Pressure and the change in volume per atom of Fe2GeP (P-6m2)

Calculations with vdW-DF-C09 in SIESTA 5.4.2 were run to find the pressure that brings the change in volume per atom of Fe2GeP (P-6m2) to -4.725 %, within 0.200 %. At present, runs can be set up at 2.5, 5, 7.5 and 10 GPa only.

Starting at 5 GPa, the calculation yields -2.665 %. With the value above the target and only one run so far, a second run at 10 GPa is needed. It yields -4.773 %.

Since the result falls within the tolerance of the target, the search ends. Between the runs, interpolation gives about 9.89 GPa for exactly -4.725 %.